Of 10 crystals that contain tellurium, one was sought with an entropy at 298 K of 25.6 J/(K·mol of atoms), within 1.0 J/(K·mol of atoms). The entropy at 298 K was calculated candidate by candidate, using LDA in Quantum ESPRESSO.

The table gives the known mean atomic mass of every candidate.

```
candidate           mean atomic mass (u)
PbTe (rock salt)                     167
BaTe (rock salt)                     132
ZnTe (zinc blende)                    96
Be2TeS (P-4m2)                        44
Sr4TeS3 (Pm-3m)                       72
Be2TeSe (P-4m2)                       56
SrTe (rock salt)                     108
Ba2TeSe (P4/mmm)                     120
CaTe (rock salt)                      84
BeTe (zinc blende)                    68
```

Guide for the choice: in earlier results for crystals that contain tellurium, those with a higher mean atomic mass mostly also had a higher entropy at 298 K. First candidate: CaTe. Its entropy at 298 K came out as 39.4 J/(K·mol of atoms). Result too high. Moved to a lower mean atomic mass with Be2TeS (44 u): 20.6 J/(K·mol of atoms). Fitting a straight line to the last two results pointed to a mean atomic mass of about 55 u. Next was Be2TeSe, with 56 u, the nearest available. Result: 23.7 J/(K·mol of atoms). From a straight line through the last two points, the target lay at a mean atomic mass of about 63 u. BeTe, at 68 u, was the closest match left, and it gave 25.9 J/(K·mol of atoms). That matched the target of 25.6 J/(K·mol of atoms) within the tolerance, and the search among crystals stopped here.